Search across crystals that contain gallium for a given band gap

The aim is to find, among 14 crystals that contain gallium, one with a band gap of 4.26 eV within 0.20 eV. Candidates are calculated one by one using HSE06 in VASP. The crystal structures were relaxed beforehand with r2SCAN. Below, the candidates are listed together with their mean atomic mass, which is known beforehand.

```
candidate    structure  mean atomic mass (u)
NbGaO2            R-3m                  48.7
GaIn2AsP2         P3m1                  72.7
LuGaIn2O6        P-6m2                  57.0
GaInAs2           Imma                  83.6
AlGa2As3         I-4m2                  65.2
MgGa2O4            R3m                  32.5
ZnGaSbS            R3m                  72.2
GaAlP2              Cm                  39.7
GaInTeS           Fmmm                  86.1
AlGa2In2As5        R3m                  77.1
Ga3AsP2          I-4m2                  57.7
Y3Sc2GaN6         P2/m                  42.5
ScGaIn2N4           Pm                  50.0
GaAlN2          Pmc2_1                  31.2
```

The choice of candidate is guided by earlier results for crystals that contain gallium: in these, the mean atomic mass and band gap mostly move in opposite directions, so a higher mean atomic mass points to a smaller band gap.

First, GaInAs2 is calculated, giving 0.00 eV.

Too low. The next choice is GaAlN2, whose mean atomic mass of 31.2 u is lower, and it yields 4.39 eV.

That matches the target within the tolerance, and the search stops.